At which shear strain between [100] and [001] does the minimum direct gap of Ba3Zr2HfO9 (Cmmm) equal 3.369 eV, within 0.010 eV? PBEsol calculations in VASP 6.6.1 are used to answer this. Runs are available at 0, +1.2, +2.4 and +3.6 % and at no intermediate or further settings.

The run at 0 % is the first and gives 3.429 eV. The first run used a setting at one end of the available range, and the result was too high. Only settings on one side are therefore left, and +2.4 % was run next. It gave 3.294 eV. The straight line through the two most recent results crosses the target at about +1.1 %. At +1.2 %, the nearest setting available, the result is 3.365 eV. This meets the target: at +1.2 %, the value is 3.365 eV.